Among 10 crystals that contain iron, we look for one whose volume per atom comes to 12.06 Å³, with a tolerance of 0.20 Å³. We compute the volume per atom candidate by candidate, using PBE+U in VASP. For every candidate, the mean atomic mass is already known. The table shows these values.

| candidate | mean atomic mass (u) |
|---|---|
| Ca3Fe2W2O12 (Pm) | 42 |
| NbFePb2O6 (Fm-3m) | 66 |
| Ba3ScFeO6 (R-3c) | 55 |
| CaFe2Si4O12 (C2) | 24 |
| CsFeGe3O8 (C2) | 41 |
| AlFe3B6O15 (R3) | 20 |
| Cd2FePO6 (Cmc2_1) | 41 |
| BaFe2F8 (I422) | 36 |
| Ba2YFe3O8 (P4/mmm) | 47 |
| Sc2Mn2Fe2O9 (P2_1/c) | 30 |

The choice follows a trend from earlier results. In crystals that contain iron, the volume per atom is mostly larger when the mean atomic mass is higher.

We begin the search with CsFeGe3O8. Its volume per atom comes out as 18.01 Å³. With the result above the target, we turn to a lower mean atomic mass. The candidate AlFe3B6O15 has a mean atomic mass of 20 u and gives 11.19 Å³. A linear estimate from the last two results points to a mean atomic mass of about 23 u. CaFe2Si4O12 comes closest among those left, with 24 u, and gives 11.72 Å³. The last two results suggest, by a straight line, a mean atomic mass of about 27 u for the target. Among the candidates left, Sc2Mn2Fe2O9 (30 u) is nearest, and its result is 12.06 Å³. The search stops here, after four runs, because this crystal meets the target closely enough.